Tuning the in-plane stress of CsCl (rock salt) through the biaxial strain in the (001) plane

At which biaxial strain in the (001) plane does CsCl (rock salt) attain an in-plane stress of 0.617 GPa within 0.080 GPa? I address this question with PBEsol+SOC in Quantum ESPRESSO. I could only run calculations at -2, -1, +1 and +2 %, so the answer is restricted to these settings.

My first run, at +1 %, gives 0.353 GPa.

At this point my result was too low. It is known that more stretching needs more tensile stress, so the next setting I chose was +2 %, and it yielded 0.652 GPa.

The result agrees with 0.617 GPa within the tolerance, which concluded the search. In total I made two runs.